### The elastic constant C13 of crystals that contain nitrogen and the search for a target value

Which of 10 crystals that contain nitrogen has an elastic constant C13 of 81 GPa, within 5 GPa? This is found by calculations with MACE-MPA-0 in MACE 0.3.16, one candidate at a time.

Earlier calculations give the following values of formation energy for the candidates.

| candidate | structure | formation energy (eV/atom) |
|---|---|---|
| TaNb4VN6 | P-6 | -0.918 |
| ZrHfTiN3 | P3m1 | -1.761 |
| ScNO4 | I4_1/amd | -1.445 |
| Y4InN5 | R-3m | -1.335 |
| ScAl2InN4 | P3m1 | -1.059 |
| In5AsP3N | R3m | -0.081 |
| VCr2WN4 | P3m1 | -0.562 |
| HfTi4Nb2N7 | R3m | -1.552 |
| ScAlN2 | P4/mmm | -1.429 |
| Ba6GaN5 | P6_3/mcm | -0.449 |

For crystals that contain nitrogen, earlier results indicate that a higher formation energy mostly goes with a lower elastic constant C13. The candidates are chosen with this in mind. For ScNO4, taken first, an elastic constant C13 of 97 GPa is found. Too high a value is found. Next comes Y4InN5, whose formation energy is higher, at -1.335 eV/atom. The result is 78 GPa. With this crystal, the search is complete after two runs.